Finding the pressure that gives CuSbF4 (Cmmm) a chosen density

Runs in UPET 0.3.1 with PET-MAD-S 1.6 are used to find the pressure at which the density of CuSbF4 (Cmmm) comes to 5.00 g/cm³, to within 0.03 g/cm³. Runs are possible only at 0, 2, 4, 6 and 8 GPa.

Starting at 6 GPa, the value comes out at 5.25 g/cm³. The value so far is too high. Since pressure raises the density, the next setting is 4 GPa, on the side this points to. It gives 5.13 g/cm³. A straight line through the two latest points meets the target at roughly 1.8 GPa. Next is 2 GPa, the nearest available, giving 4.99 g/cm³. The result is within the tolerance. The search is complete after three runs.

All runs described above, in the order they were made:

```json
[
  {"pressure (GPa)": 6, "density (g/cm³)": 5.25},
  {"pressure (GPa)": 4, "density (g/cm³)": 5.13},
  {"pressure (GPa)": 2, "density (g/cm³)": 4.99}
]
```